The task: find the share of P replaced by As at which SiP2O7 (P2_1/c) has a maximum zone-centre vibration frequency of 1182.67 cm⁻¹, within 10.00 cm⁻¹. We calculate with MACE-MPA-0 in MACE 0.3.16. We restrict the search to 25, 50, 75 and 100 %, since these are the only settings at which a run is possible.

At 50 %, our first run yields 1136.46 cm⁻¹. The result is below the target. To find the direction, we run at 75 % as well, and obtain 1064.37 cm⁻¹.

If we draw a straight line through the last two results, it hits the target near 34 %. At 25 %, the nearest setting, we obtain 1176.43 cm⁻¹. The result matches 1182.67 cm⁻¹ within the tolerance, which ends the search.